Looking for the number of layers that puts the minimum direct gap of SnO (P4/nmm) at 1.732 eV to within 0.050 eV, using PBE+rVV10L calculations in VASP 6.6.1. Before these calculations, all structures had been relaxed with PBE+D3(BJ). The available settings are limited to 1, 2, 3 and 4 layers, and the answer must be sought among these.

Starting point 2 layers, result 2.096 eV. Above target. A second run at 3 layers should show the direction. It gives 1.845 eV. The last step went the right way but not far enough, so we went on to 4 layers. It gives 1.722 eV. This falls within the tolerance of the target, and the search ends after three runs.

Here are all the runs from above, in the order they were made:

| layers | minimum direct gap (eV) |
|---|---|
| 2 | 2.096 |
| 3 | 1.845 |
| 4 | 1.722 |